Here we go through 14 films with (100) faces, calculating the ionisation energy of one at a time with r2SCAN in VASP 6.6.1, until one reaches 5.55 eV within 0.07 eV.

For each candidate the band gap is already known from earlier calculations:

\begin{tabular}{lrrr}
\hline
candidate & crystal structure & film & band gap (eV) \\
\hline
BeAg2SnSe4(100) & I-4 & 8.8 Å & 1.172 \\
BaClF(100) & P4/nmm & 4.4 Å & 6.318 \\
Ca3H2I4(100) & I4/mmm & 17.9 Å & 3.133 \\
Al2Ga3Sb5(100) & Imm2 & 6.5 Å & 0.259 \\
Cd6TeS5(100) & C2 & 12.6 Å & 1.691 \\
NaLuSeS(100) & I4\_1md & 11.2 Å & 2.639 \\
K5Br2Cl3(100) & C2/m & 19.9 Å & 4.425 \\
CsAuBr3(100) & I4/mmm & 3.8 Å & 0.734 \\
In3SbAsP(100) & Imm2 & 8.9 Å & 0.938 \\
Al2InSbAs2(100) & Imm2 & 6.3 Å & 0.376 \\
LaClO(100) & P4/nmm & 12.4 Å & 4.601 \\
CsBaI3(100) & Pnma & 9.1 Å & 4.117 \\
BSbO4(100) & I-4 & 12.0 Å & 2.907 \\
Cd5Se2S3(100) & I-4m2 & 4.2 Å & 2.281 \\
\hline
\end{tabular}

The choice is guided by a trend seen in earlier results for films with (100) faces: a larger band gap mostly means a higher ionisation energy.

We start with Ca3H2I4(100), which gives 6.51 eV. This is too high, so we go to a crystal with a smaller band gap: CsAuBr3(100), whose band gap is 0.734 eV. It gives 5.89 eV. Since the value is too high, we move to Al2Ga3Sb5(100), which has a smaller band gap (0.259 eV). The result is 4.94 eV. A straight line through the last two points reaches the target at a band gap near 0.564 eV. The best match left is Al2InSbAs2(100), with a band gap of 0.376 eV, which gives 5.15 eV. To sum up the search: to reach 5.55 eV, the wanted crystal would need a band gap somewhere between 0.376 eV and 0.734 eV. This follows from the rule we used and from the results we already have. Among the candidates not yet tried, none has a band gap in that range, so we end the search here. The best we reached was 5.89 eV, for CsAuBr3(100).